The aim is to find, among 11 crystals that contain germanium, one with a mean nearest-neighbour distance of 2.3847 Å (tolerance 0.0300 Å). Each candidate is calculated in turn with MACE-MPA-0 in MACE 0.3.16. Known values of the mean atomic mass for the candidates:

```
candidate,structure,mean atomic mass (u)
Na2GeO2,C2/c,30.12
Hf2GeSnO8,I-4m2,56.36
Cu4Hg2GeSnO8,Amm2,60.92
ZrCo6Si3Ge3,P-6m2,57.46
Cu4GeP10,R3m,42.44
CoPd3SiGe3,Pm,78.02
Ge3SnPb3C,Amm2,121.28
Ge3As4,P31c,73.94
MgGeO3,C2/c,28.99
GeO2,R32,34.88
Si3Ge7,R3m,59.27
```

The choice is guided by earlier results for crystals that contain germanium: where the mean atomic mass is higher, the mean nearest-neighbour distance is mostly larger.

We start with Ge3SnPb3C, which gives 2.5208 Å.

Since the value is too high, we pick CoPd3SiGe3 with its lower mean atomic mass (78.02 u) and obtain 2.4278 Å.

The last two results, joined by a straight line, suggest a mean atomic mass of roughly 57.97 u. The remaining candidate nearest to it, ZrCo6Si3Ge3 at 57.46 u, yields 2.3907 Å.

The target, 2.3847 Å, is met within tolerance, so the search ends with this crystal after three runs.